For SiTe2 (CdI2 type), the question is which strain along [11-20] under uniaxial stress gives a Fermi velocity of 5.080 ×10⁵ m/s, to within 0.010 ×10⁵ m/s. It is answered with r2SCAN calculations in the unnamed code. The geometries used were relaxed with r2SCAN+D3(BJ) in advance. Runs can be performed only at -2, -1, 0, +1 and +2 %.

Starting at 0 % gives 5.185 ×10⁵ m/s. As the value is too high and the direction is not yet known, the next run is at +2 %. It yields 5.045 ×10⁵ m/s. With the target bracketed by 0 % and +2 %, the next run is at +1 %, which gives 5.085 ×10⁵ m/s. That is close enough to 5.080 ×10⁵ m/s, and the search finishes here.

The complete set of runs, listed in the order performed, is as follows.

| strain (%) | mean Fermi velocity (×10⁵ m/s) |
|---|---|
| 0 | 5.185 |
| 2 | 5.045 |
| 1 | 5.085 |